**Finding the biaxial strain in its plane at which Al2GaIn3Se6 (single layer) reaches a target mean nearest-neighbour distance**

Question: at which biaxial strain in its plane does the mean nearest-neighbour distance of Al2GaIn3Se6 (single layer) reach 2.564 Å, within 0.001 Å? Calculations with PBEsol in GPAW answer it. Runs are possible only at 0, +0.75, +1.5 and +2.25 %.

We start at 0 % and get 2.542 Å. The current result is too low. It is known that stretching a crystal usually moves its atoms apart. This points to +0.75 %, which gives 2.549 Å. The linear estimate from the last two runs is about +2.36 %. We run at +2.25 %, the closest available setting, and get 2.563 Å. That is within the tolerance. The search ends after three runs.